Calculations with LDA in FLEUR, carried out for one candidate at a time, are used to find which of 11 crystals that contain tin has an effective electron mass of 0.35 mₑ within 0.01 mₑ. All structures had been relaxed with rev-vdW-DF2 prior to the calculations reported here. Values of band gap for the candidates, obtained in earlier calculations, are collected in the table below.

```
candidate    structure  band gap (eV)
SnPbCl4           P2/m            2.0
ZnSnO2            P4mm            1.5
BaSnO2            P4mm            0.8
Ge3SnTeSeS2         Pm            0.3
GeSnSeS         Pmc2_1            0.4
SnCl2             Pnma            2.9
SnPbBr4           C2/m            1.9
Ge3SnSe2S2          Pm            0.7
SnPbI4            P2/m            1.8
Ca3SnCl8          P3m1            2.4
Ge3SnSe4            Pm            0.5
```

The choice of candidates rests on a trend seen in earlier results for crystals that contain tin, where a larger band gap mostly comes with a larger effective electron mass.

1. Calculated first, Ge3SnSe2S2 has an effective electron mass of 0.23 mₑ.
2. Since the result is too low, ZnSnO2 is chosen next for its larger band gap (1.5 eV). Its calculation yields 0.34 mₑ.

This crystal is therefore the one sought, and the search ends.